This exercise finds the biaxial strain in the (0001) plane giving ZnGeAsP (R3m) a mean nearest-neighbour distance of 2.4178 Å, within 0.0010 Å. All runs are PBE calculations in VASP 6.6.1. The choice of settings is limited to -1, 0, +1 and +2 %.

A first run at +2 % returns 2.4238 Å.
The value so far is too high. Since stretching a crystal usually moves its atoms apart, the next run uses +1 %. It gives 2.4182 Å.
The deviation from the target of 2.4178 Å is within the tolerance, so no further runs are needed.